### Finding the biaxial strain in the (001) plane that gives Ti2Si3Ge (P2/c) a chosen volume per atom

This section looks for the biaxial strain in the (001) plane at which the volume per atom of Ti2Si3Ge (P2/c) comes to 14.531 Å³ (to within 0.050 Å³). The calculations use PET-OMAD-S in UPET. The choice of settings is limited to 0, +1, +2 and +3 %, and no further values can be calculated.

The first run, at +3 %, gives 14.922 Å³.

So far the result is too high. Given that stretching a crystal usually gives it more volume, the setting on the side indicated is +1 %, and it yields 14.438 Å³.

The results at +1 % and +3 % bracket the target. The next run is therefore at +2 %, between them, and yields 14.678 Å³.

Since +1 % and +2 % are adjacent settings whose results lie on opposite sides of 14.531 Å³, and neither is close enough, no setting satisfies the tolerance. The best available is +1 %, which gives 14.438 Å³. Linear interpolation suggests the target would lie at about +1.4 %.